### Search among crystals of space group P1 for a target density

The aim was to find which of 12 crystals of space group P1 had a density of 3.9 g/cm³, within 0.3 g/cm³. The density was calculated with PBE in the unnamed code for one candidate at a time. The table below gives the known mean atomic mass of each candidate.

```
candidate      mean atomic mass (u)
Al2GaIn3P6                     54.5
Ti3WO8                         38.0
Al2Ga2SiGeO10                  28.4
In7Sb3As3P                    101.8
Zn4SiGe3N8                     38.7
GaAuGeTeSe3                   100.5
SiGe3Sn4N8                     52.1
Fe2NiPdPt2                    111.2
Hf3WO8                         70.6
YInSiGeO7                      37.9
Co2Ni2SiGe3                    60.2
Zr3WO8                         48.8
```

Among crystals of space group P1, a higher mean atomic mass had been found mostly to go with a higher density in earlier results. The search made use of this trend. The first calculation, for Fe2NiPdPt2, yielded 13.4 g/cm³. To lower the result, a candidate with a lower mean atomic mass was selected, namely Al2Ga2SiGeO10 (28.4 u). It gave 3.9 g/cm³. This crystal matched the target of 3.9 g/cm³, and the search ended after two runs.